Which of 10 crystals of space group P-3m1 has a basal-plane phonon-limited hole mobility at 300 K of 38.94 cm²/(V s), within 6.00 cm²/(V s)? The candidates are calculated one by one with PBEsol in Quantum ESPRESSO. Mobilities combine HSE06 bands (VASP) with GGA electron–phonon couplings (Quantum ESPRESSO).

Values of the band gap, known from earlier calculations, are tabulated below for all candidates.

| candidate | band gap (eV) |
|---|---|
| Al2InN3 | 2.48 |
| MgB2C2 | 2.00 |
| MgAl2C2 | 1.66 |
| Mg3Sb2 | 0.21 |
| Zr2SN2 | 0.53 |
| AlGa2N3 | 1.58 |
| Y2AlN3 | 0.37 |
| ScIn2N3 | 1.22 |
| Ca3Sb2 | 0.34 |
| Li2ZrN2 | 1.70 |

The choice is guided by earlier results for crystals of space group P-3m1, in which those with a larger band gap mostly have a lower basal-plane phonon-limited hole mobility at 300 K.

The first crystal calculated is AlGa2N3, with the result 52.00 cm²/(V s).

With the value too high, Li2ZrN2 is chosen next for its larger band gap of 1.70 eV. Its result is 104.40 cm²/(V s).

The result for Li2ZrN2 does not follow the rule of thumb, as it moved away from the target. The band gap is therefore not all that matters, and the search is continued. With the value too high, Al2InN3 is chosen next for its larger band gap of 2.48 eV. Its result is 29.53 cm²/(V s).

This is too low, so a crystal with a smaller band gap is taken next: MgB2C2, whose band gap is 2.00 eV. It gives 40.76 cm²/(V s).

The search is complete, since this crystal meets the target, 38.94 cm²/(V s).